The question is which of 11 crystals of space group P3m1 that contain carbon has a formation energy of -0.590 eV/atom, within 0.040 eV/atom. I answer it by calculating the candidates one after another with r2SCAN in GPAW 26.7.0.

For each candidate, the volume per atom from earlier calculations is listed below.

\begin{tabular}{lr}
\hline
candidate & volume per atom (Å³) \\
\hline
Ge3Sn2C3 & 16.87 \\
Si3Ge3SnC & 19.98 \\
TaNbC & 13.95 \\
HfTiSi4C6 & 11.73 \\
HfSi5C6 & 11.27 \\
Si3C & 14.78 \\
SiGe2C3 & 11.71 \\
AlWCN & 11.83 \\
TiNb2CN2 & 10.52 \\
TaVC & 12.41 \\
ZrNbWC3 & 11.41 \\
\hline
\end{tabular}

Among crystals of space group P3m1 that contain carbon, earlier results show that a larger volume per atom mostly goes with a higher formation energy. I let this guide which candidate to try. First I calculated TiNb2CN2, and the formation energy is -1.193 eV/atom. The value is too low. So the next pick is Si3C, whose volume per atom is larger, at 14.78 Å³. It gives 0.296 eV/atom. Drawing a straight line through the two latest results suggests a volume per atom of roughly 12.25 Å³. The closest remaining crystal is TaVC, at 12.41 Å³, which yields -0.606 eV/atom. I therefore ended the search here, since this is the crystal I set out to find.